## Picking one of the crystals that contain arsenic by its Debye temperature

This section searches 12 crystals that contain arsenic for one with a Debye temperature of 203.58 K. A deviation of 8.00 K is allowed. Each candidate is calculated separately with PBE+D3(BJ) in SIESTA. For all candidates, the mean atomic mass is already available. The following table lists it.

```
candidate    structure  mean atomic mass (u)
AlAs       zinc blende                    51
RbLuAsI            R3m                   116
Ga4AsP3          P-43m                    56
InBAsP             R3m                    58
KSr2AsBr2        P-6m2                    75
Ga4SbAsP2        P-42m                    67
GaAs       zinc blende                    72
Al4Sb3As         P-43m                    69
Mg2AsCl            R3m                    40
Al2AsP             R3m                    40
GaInAsN     I2_12_12_1                    68
KSr2AsCl2        P-6m2                    60
```

The choice of candidate follows earlier results. For crystals that contain arsenic, the Debye temperature mostly falls as the mean atomic mass rises. The first crystal to be calculated is GaAs. It gives 319.48 K. Since the value is too high, the search moves to a higher mean atomic mass. The next candidate is RbLuAsI, with 116 u. It gives 181.23 K. The value lies below the target. A crystal with a lower mean atomic mass is therefore next. This is KSr2AsBr2, at 75 u. The result is 201.46 K. The target of 203.58 K is met within the tolerance. The search over crystals took three runs.